# The minimum direct gap of films with (001) faces and the choice of one crystal to match a target

We searched among 11 films with (001) faces for one with a minimum direct gap of 0.407 eV, within 0.100 eV, calculating the minimum direct gap of one candidate at a time with r2SCAN in VASP.

From earlier calculations, the mean nearest-neighbour distance was available for all candidates, as shown here.

| candidate | crystal structure | film | mean nearest-neighbour distance (Å) |
|---|---|---|---|
| HfSnO4(001) | P2_1/c | 10.7 Å | 2.01 |
| KHgS(001) | C2/m | 21.3 Å | 2.84 |
| Al4GeO8(001) | C2/m | 7.6 Å | 1.78 |
| Sr2PdO3(001) | Immm | 6.4 Å | 2.21 |
| SiN2(001) | Pa-3 | 4.4 Å | 1.59 |
| CsReO4(001) | I4_1/amd | 7.3 Å | 1.96 |
| Sb2O3(001) | Pccn | 10.8 Å | 2.00 |
| NaSbO2(001) | C2/c | 8.7 Å | 2.04 |
| BaO2(001) | I4/mmm | 16.9 Å | 1.89 |
| SnSe(001) | rock salt | 9.0 Å | 2.90 |
| PbS(001) | rock salt | 8.9 Å | 2.88 |

Earlier data on films with (001) faces showed a larger mean nearest-neighbour distance mostly paired with a smaller minimum direct gap. The next candidate was chosen with this in mind. Starting with Sb2O3(001), we found a minimum direct gap of 2.257 eV. Being too high, the result led to the choice of PbS(001), a crystal with a larger mean nearest-neighbour distance of 2.88 Å, which yielded 1.280 eV. The last value exceeded the target, so SnSe(001), with its larger mean nearest-neighbour distance of 2.90 Å, was calculated next, giving 0.473 eV. With the value inside the tolerance around the target of 0.407 eV, this crystal was the answer, found after three runs.